We search for the biaxial strain in the (0001) plane that brings the density of states near the Fermi level of CuPt (R-3m) to 0.43 states/eV per atom. The tolerance is 0.01 states/eV per atom. All runs use MS2 in GPAW 26.7.0. These calculations start from structures already relaxed with PBE. We can run at -1, 0, +1 and +2 %. No other settings are possible.

First run: at 0 %, the value is 0.45 states/eV per atom. The value is above the target. The direction is not yet known, so a second run follows at +2 %. It gives 0.51 states/eV per atom.

A straight line through the two latest points suggests -0.7 %. Running at -1 %, as close as the settings allow, gives 0.43 states/eV per atom. This is within the tolerance of the target, 0.43 states/eV per atom. The search ends here, after three runs.